**Targeting a given transverse speed of sound within crystals of space group C2/m**

The candidates are 10 crystals of space group C2/m, and the target is a transverse speed of sound of 2.09 km/s, within 0.10 km/s. Calculations with MACE-MPA-0 in MACE treat them one at a time. The search can draw on the mean atomic mass, which is known for every candidate:

| candidate | mean atomic mass (u) |
|---|---|
| TiO2 | 26.62 |
| NbWGe4 | 94.54 |
| Ge3SnTe2Se2 | 93.72 |
| TlAg3Se2 | 114.32 |
| CaHfRu4Ge4 | 91.34 |
| Na2CrInO4 | 34.60 |
| TaNb2CN2 | 67.80 |
| CuAu3Sn4 | 141.16 |
| HfPtSn2Se8 | 103.56 |
| Y4Hf2TiSnO14 | 50.14 |

Within crystals of space group C2/m, those with a higher mean atomic mass have mostly shown a lower transverse speed of sound in earlier results, and the selection follows this rule.

The first candidate is Y4Hf2TiSnO14, with a transverse speed of sound of 3.91 km/s.

A value that is too high calls for a higher mean atomic mass, so HfPtSn2Se8, whose mean atomic mass is 103.56 u, is calculated next, giving 1.45 km/s.

Joining the last two points by a straight line gives about 89.66 u as the mean atomic mass for the target. Among those left, CaHfRu4Ge4 at 91.34 u is nearest, with a result of 2.13 km/s.

This is the crystal sought, and the search ends.